### Among crystals that contain bismuth: a crystal with a specified formation energy

This brief searches 11 crystals that contain bismuth for a formation energy of −0.7678 eV/atom within 0.0900 eV/atom. Candidates are calculated one by one with LDA in VASP.

Below is the volume per atom of each candidate, taken from earlier calculations.

| candidate | structure | volume per atom (Å³) |
|---|---|---|
| YBiCl2O2 | P2_1/m | 17.03 |
| LaAl2BiO6 | P4_2/mcm | 10.48 |
| InBiTeO2 | I4mm | 18.30 |
| SmBi | rock salt | 32.13 |
| LiTi2BiO6 | R3 | 10.95 |
| Hf3Ru3BiAsP | P-6 | 16.41 |
| ZnBi2 | I4/mmm | 24.95 |
| LiBiF4 | R-3m | 12.75 |
| NaBiSeS | I4_1md | 23.64 |
| Ba2TaBiO6 | C2/m | 15.20 |
| GaBiO3 | R3c | 11.67 |

The choice is guided by earlier results for crystals that contain bismuth: where the volume per atom is larger, the formation energy is mostly higher too.

1. Starting with YBiCl2O2, the calculated formation energy is −2.5304 eV/atom.
2. The last result is too low, so a crystal with a larger volume per atom comes next: ZnBi2, at 24.95 Å³. It gives 0.1697 eV/atom.
3. The straight line through the two latest results meets the target at a volume per atom near 22.20 Å³. The next candidate, NaBiSeS (23.64 Å³), returns −0.7561 eV/atom.

Close enough to −0.7678 eV/atom, so this crystal is the one looked for.